The search determines the biaxial strain in the (0001) plane at which the minimum direct gap of NaNbO3 (R3m) reaches 3.427 eV to within 0.004 eV, using RPBE calculations in SIESTA. Structures had previously been relaxed with r2SCAN. The computed data cover only the settings 0, +0.8, +1.6 and +2.4 %.

Run one, at 0 %, gives 3.391 eV. A value below the target at the outermost setting leaves settings on one side only. The next, +0.8 %, yields 3.428 eV. This meets the target within the tolerance and concludes the search. The exact target of 3.427 eV corresponds, by interpolation, to about +0.778 %.